Aim: to find which of 9 crystals that contain indium has an elastic constant C33 of 214.70 GPa, within 7.00 GPa. The elastic constant C33 is calculated with PET-OMat-S in UPET, one candidate at a time.

For each candidate, the volume per atom is already available from previous calculations, as follows.

| candidate | structure | volume per atom (Å³) |
|---|---|---|
| ScAl2InN4 | R3m | 10.3 |
| InCoNi | P3m1 | 13.9 |
| Mn3Ga2InNi6 | P-3m1 | 12.7 |
| Ga2InSbN2 | I-4m2 | 18.4 |
| In5Sb2As2P | R3m | 31.7 |
| InB2AsP2 | P3m1 | 16.5 |
| GaIn2B2P5 | R3m | 18.9 |
| In4Au3Sn2 | P3m1 | 25.3 |
| Ga2In3As2P3 | R3m | 25.4 |

The choice is guided by earlier results for crystals that contain indium: in most of them, a larger volume per atom is accompanied by a lower elastic constant C33.

Candidate 1: Ga2InSbN2. Result: 94.86 GPa.

Too low. Moving to a smaller volume per atom, the search takes Mn3Ga2InNi6, whose volume per atom is 12.7 Å³, and obtains 260.27 GPa.

On a linear estimate the target corresponds to a volume per atom of about 14.3 Å³. Among those left, InCoNi lies closest with 13.9 Å³. Its result is 241.60 GPa.

Since the value lies above the target, InB2AsP2 is chosen for its larger volume per atom of 16.5 Å³. Its result is 210.92 GPa.

The crystal sought has thus been found, and the search is complete.